Screening of crystals of space group P-3m1 for a target minimum direct gap

The 15 candidates are crystals of space group P-3m1, and the aim is a minimum direct gap of 0.69 eV within 0.10 eV. Calculations use SCAN in GPAW, one candidate per run. Prior to these calculations, all structures had been relaxed with PBEsol.

The candidates, with their known mean atomic mass:

| candidate | mean atomic mass (u) |
|---|---|
| GaIn2N3 | 57 |
| Li2CuBr3 | 53 |
| K2PdC2 | 42 |
| Y2InN3 | 56 |
| AlGaCu2O4 | 36 |
| Cs2PdC2 | 79 |
| CaCd2P2 | 65 |
| Al2GaN3 | 28 |
| MgPb2SeS2 | 97 |
| Si2Ge | 43 |
| Mg3As2 | 45 |
| CaCd2As2 | 83 |
| La2O3 | 65 |
| ScAlCu2O4 | 33 |
| Na2ScInO4 | 34 |

Earlier results for crystals of space group P-3m1 show that those with a higher mean atomic mass mostly have a smaller minimum direct gap. This was used to guide the choice.

1. Y2InN3 is calculated first. Its minimum direct gap comes out as 2.38 eV.
2. Above target, so the next candidate has a higher mean atomic mass: CaCd2As2 at 83 u, giving 0.71 eV.

This crystal matches the target, so the search is stopped. Total: two runs.